The aim is to find the biaxial strain in the (001) plane that brings the mean nearest-neighbour distance of HfTiPb2O6 (Fm-3m) to 2.152 Å, with a tolerance of 0.001 Å. Runs were done with r2SCAN in VASP 6.6.1. Calculations can be carried out at 0, +0.75, +1.5 and +2.25 % only.

The first run, at +2.25 %, gives 2.156 Å. The value so far is too high. Since stretching a crystal usually moves its atoms apart, the next run uses +0.75 %, which gives 2.148 Å.

A linear estimate from the last two runs puts the target at about +1.50 %. The closest setting available, +1.5 %, was used and gives 2.152 Å. That lies within the tolerance, and no further runs were needed.